We look for the strain along [110] under uniaxial stress at which SnPb4Te2S3 (I4mm) has a density of 7.720 g/cm³, within 0.010 g/cm³, and run LDA calculations in SIESTA 5.4.2 to find it. We pick the answer from -2, -1, 0, +1 and +2 %, because those are the only settings we can run.

Starting at 0 %, we obtain 7.651 g/cm³. So far the result is too low. We know that stretching a crystal usually lowers its density, so the next run uses −1 % and gives 7.716 g/cm³. The run at −1 % gives 7.716 g/cm³ and so meets the target of 7.720 g/cm³.